The question here is which of 8 crystals that contain magnesium has an effective electron mass of 0.43 mₑ, within 0.01 mₑ. The effective electron mass is calculated for one candidate at a time with r2SCAN in VASP.

The table below lists the band gap of each candidate, as known from earlier calculations.

```
candidate     structure  band gap (eV)
MgS           rock salt          3.446
MgSiO3             R-3c          4.607
Mg2ZnCdSe4           Cm          1.997
Mg5Se2S3            R3m          3.407
MgZnCd3Te5           Cm          1.546
Mg3Zn3Cd2Se8       Cmm2          2.062
K3MgCd2F9         P-3m1          4.944
Mg7SeS6            Imm2          3.621
```

Earlier results for crystals that contain magnesium indicate that a larger band gap mostly goes with a larger effective electron mass, and the workflow uses this to choose among the candidates.

Starting the search, Mg7SeS6 is calculated first and gives 0.27 mₑ. This is too low, so the next candidate should have a larger band gap. The choice is K3MgCd2F9, whose band gap is 4.944 eV, and it gives 0.53 mₑ. A linear estimate based on the last two results points to a band gap of about 4.435 eV, so MgSiO3, whose band gap of 4.607 eV is nearest among those left, is calculated next. It gives 0.39 mₑ. The search finishes without success after three runs. The computed values, read together with the selection rule, narrow the expected band gap to the range from 4.607 eV to 4.944 eV, and no candidate that has not yet been run lies within it. The closest of the completed calculations was for MgSiO3, which gave 0.39 mₑ.